## Searching over biaxial strain in the (0001) plane for a target density in MoN (P6_3mc)

Here we search for one setting. What biaxial strain in the (0001) plane brings the density of MoN (P6_3mc) to 8.817 g/cm³? We accept any result within 0.010 g/cm³. The runs use SevenNet with SevenNet-l3i5. Runs are possible at 0, +0.75, +1.5 and +2.25 %, and at no other setting.

First try: 0 %. This gives 8.901 g/cm³. So far the value is too high. Since stretching a crystal usually lowers its density, the search moves to +1.5 %. That run gives 8.749 g/cm³. A linear estimate gives about +0.83 %. We pick +0.75 %, the closest available setting. The run gives 8.823 g/cm³. This is within the tolerance, and the search ends. In total we made three runs.